Finding which of the 10 films with (11-20) faces has an ionisation energy of 5.255 eV, within 0.030 eV, meant calculating the candidates one after the other, which I did with r2SCAN in the unnamed plane-wave code. Before these calculations, the structures were relaxed with PBE.

The table below lists the band gap of each candidate, taken from earlier calculations.

\begin{tabular}{lrrr}
\hline
candidate & crystal structure & film & band gap (eV) \\
\hline
GaIn4P5(11-20) & R3m & 6.2 Å & 0.9 \\
GaInAs2(11-20) & R3m & 10.6 Å & 1.0 \\
GaInN2(11-20) & R3m & 10.2 Å & 0.9 \\
NaFeO2(11-20) & R-3m & 9.2 Å & 0.6 \\
MgZn3O4(11-20) & R-3m & 7.6 Å & 0.6 \\
Ga3InP4(11-20) & P3m1 & 4.0 Å & 2.2 \\
PtTeSe(11-20) & P3m1 & 3.9 Å & 0.7 \\
NbSiC2(11-20) & P3m1 & 4.8 Å & 0.4 \\
CdSnTe3(11-20) & R3m & 4.4 Å & 1.3 \\
CoAgO2(11-20) & P6\_3/mmc & 5.8 Å & 0.5 \\
\hline
\end{tabular}

Among films with (11-20) faces, a larger band gap has mostly gone with a higher ionisation energy in earlier results, which helped decide which candidate to try.

The search began with GaInAs2(11-20), at 5.136 eV.

Being too low, the result pointed to a crystal with a larger band gap. That was CdSnTe3(11-20), at 1.3 eV, with a result of 5.258 eV.

This is therefore the crystal the search was meant to find, reached after two runs.